## Which pressure gives BAs (zinc blende) the required volume per atom

PBEsol calculations in GPAW locate the pressure that gives BAs (zinc blende) a volume per atom of 13.35 Å³, within 0.04 Å³. The available runs cover 0, 2.5, 5, 7.5 and 10 GPa and no settings in between.

The first run, at 7.5 GPa, gives 12.97 Å³. The current result is too low, and pressure lowers the volume per atom. The search therefore tries 2.5 GPa next and obtains 13.37 Å³. This is close enough to 13.35 Å³ to meet the tolerance, so no further runs follow.